For Zn2SeS (P3m1), the minimum direct gap depends on the biaxial strain in the (0001) plane. The aim is to find the setting that gives 2.465 eV within a tolerance of 0.004 eV, and GLLB-SC calculations in GPAW 26.7.0 are used for this. The crystal structures had been relaxed with r2SCAN before these calculations were made. Only a limited set of settings is available for the calculations, namely -3.6, -2.4, -1.2 and 0 %.

First, the calculation is carried out at 0 %. The result is 2.476 eV.

The first run was made at the extreme setting, and the value obtained is too high. Only settings on one side remain, so −2.4 % is taken next. It gives 2.417 eV.

As the target lies between the outcomes at −2.4 % and 0 %, the next run is placed at −1.2 %. This yields 2.467 eV.

This value is accepted, as it lies within the tolerance of the target.

If the results are interpolated, exactly 2.465 eV is expected at about −1.25 %.